**Selecting crystals that contain bismuth by their shear modulus**

The aim was to find which of 14 crystals that contain bismuth has a shear modulus of 15.86 GPa, within 2.00 GPa. Candidates were calculated one after another using PBE in VASP 6.6.1. For each candidate, the volume per atom has been calculated previously. The values are collected below.

| candidate | structure | volume per atom (Å³) |
|---|---|---|
| AlBiO3 | cubic perovskite | 10.9 |
| Zr4Co4BiSb3 | P-43m | 19.2 |
| Cs2Mg2BiSb | P4mm | 38.7 |
| Rb2Mg2BiSb | P4mm | 35.9 |
| Bi4PClO4 | C2/m | 19.5 |
| Zr4Co4Bi3Sb | P-43m | 19.8 |
| BaLiBi | P-62m | 34.4 |
| KBiS2 | R-3m | 27.9 |
| NaZrTiBiO6 | Cm | 16.6 |
| GaInBiAs | Pmm2 | 31.5 |
| Al3BiSb2 | I-4m2 | 31.2 |
| PtBi | NiAs type | 23.7 |
| Al4BiP3 | Amm2 | 23.5 |
| Ba2TaBiO6 | C2/m | 16.2 |

For crystals that contain bismuth, earlier results indicate that the shear modulus is mostly lower where the volume per atom is larger. The choice of candidates follows this trend. For the first candidate, KBiS2, the shear modulus came out as 22.84 GPa. The value was too high. The next candidate, Al3BiSb2, has a larger volume per atom of 31.2 Å³, and it gave 26.79 GPa. With Al3BiSb2, the result moved away from the target. This shows that the volume per atom is not the whole story. With the result above the target, we turned to BaLiBi, whose volume per atom of 34.4 Å³ is larger. It yielded 15.57 GPa. It is therefore the crystal that was looked for. The search required three runs.